The target is an effective electron mass of 0.04 mₑ, within 0.01 mₑ, and the candidates are 11 crystals of space group P3m1 that contain tellurium. Calculations with PBEsol in VASP are run for one candidate after another.

Previous calculations have determined the minimum direct gap of each candidate. These values are collected in the table below.

```
candidate    minimum direct gap (eV)
Zn5CdTe5Se                       0.4
Zn3HgTe4                         0.4
Zn3Cd2HgTe6                      0.3
Mg5HgTe4Se2                      0.6
ZnBeCdTe3                        1.2
Mg4TeSe2S                        1.4
Mg3Cd3Te5Se                      0.7
Mg2ZnCdTe4                       1.1
LaYTe3                           1.0
BeCd2Te2Se                       0.5
ZnBeHgTe3                        0.5
```

In earlier results for crystals of space group P3m1 that contain tellurium, the effective electron mass mostly rises with the minimum direct gap, so that a larger minimum direct gap goes with a larger effective electron mass. The candidates are chosen accordingly.

The first calculation is for BeCd2Te2Se. Its effective electron mass comes out as 0.10 mₑ.

The result is above the target. The search therefore moves to a crystal with a smaller minimum direct gap, Zn3Cd2HgTe6 (0.3 eV), which gives 0.04 mₑ.

The search is complete after two runs, because this crystal matches the target within the tolerance.